For ZrN (rock salt), the biaxial strain in the (001) plane is sought at which the Fermi velocity amounts to 9.98 ×10⁵ m/s, with a tolerance of 0.04 ×10⁵ m/s. Calculations with PBEsol in Elk serve to find it. The settings open to calculation are restricted to -3, -1.5, 0, +1.5 and +3 %.

A value of 10.30 ×10⁵ m/s results from the first run, at 0 %.

Because the value is too high and the direction of the required change is not yet known, a second calculation is performed at +3 %. The result is 9.79 ×10⁵ m/s.

If the last two runs are joined by a straight line, the target is reached at about +1.9 %. The nearest setting that can be used is +1.5 %, where the value is 10.01 ×10⁵ m/s.

With this result the target of 9.98 ×10⁵ m/s is reached within the tolerance, and the search is ended.